**Finding the share of Mg replaced by Cd at which CaMg2Sb2 (P-3m1) reaches a target lattice parameter c**

The lattice parameter c of CaMg2Sb2 (P-3m1) should come to 7.4893 Å, within 0.0007 Å. Calculations in VASP with PBEsol show at which share of Mg replaced by Cd this happens. Runs are possible only at 0, 25, 50, 75 and 100 %.

We start at 50 % and get 7.4819 Å. The value is too low. To learn which way it moves, we run at 25 % as well and obtain 7.4734 Å.

A linear estimate places the target at about 72 %. Since 75 % is the nearest available setting, the next run uses it and gives 7.4874 Å. The last step went the right way but not far enough, so the next run goes on to 100 %. It gives 7.4892 Å. That is within the tolerance. The search ends after four runs.